We sought, among 9 films with (001) faces that contain selenium, one with a work function of 5.0 eV, within 0.1 eV. The work function was calculated for one candidate at a time, using r2SCAN in the unnamed plane-wave code. Earlier calculations provide the mean nearest-neighbour distance for every candidate, as given below.

```
candidate         crystal structure    film  mean nearest-neighbour distance (Å)
PdSe2(001)                     Pa-3  12.7 Å                                2.451
IrSnSe(001)                  P2_1/c   8.9 Å                                2.479
Ni3Se4(001)                    C2/m  10.5 Å                                2.314
CsSeO4(001)                I4_1/amd   7.3 Å                                1.882
CuPSe(001)                     Pnma  10.7 Å                                2.210
Ta4InTe4Se4(001)              F-43m   5.6 Å                                2.619
NbPSe(001)                     Immm  18.6 Å                                2.534
TiSe(001)                      Pnma  12.5 Å                                2.539
ThBiSe(001)                  P4/nmm   8.7 Å                                3.172
```

Guided by earlier results for films with (001) faces that contain selenium, candidates were chosen on the basis that a larger mean nearest-neighbour distance mostly goes with a smaller work function among them.

For CuPSe(001), the first candidate, the calculated work function is 5.2 eV.

Next, PdSe2(001) was chosen for its larger mean nearest-neighbour distance of 2.451 Å, since the previous value was too high. It yields 5.0 eV.

Accordingly, this is the crystal being sought, found after two runs.